Task: find the biaxial strain in the (100) plane that gives Co5Ir (Amm2) a volume per atom of 11.567 Å³, within 0.030 Å³. The answer comes from SevenNet-l3i5 calculations done in SevenNet. Runs can only be done at -2, -1, 0, +1 and +2 %.

The search starts at 0 %. The result is 11.635 Å³. So far the result is too high. It is known that stretching a crystal usually gives it more volume. This points to -2 % as the next setting, which gives 11.294 Å³. Since the target falls between the values at -2 % and 0 %, the next setting is -1 %. It gives 11.465 Å³. No available setting meets the target. The neighbouring settings -1 % and 0 % give results on either side of 11.567 Å³, but both miss the tolerance. Closest is 0 %, at 11.635 Å³. Linear interpolation puts the target at about -0.4 %.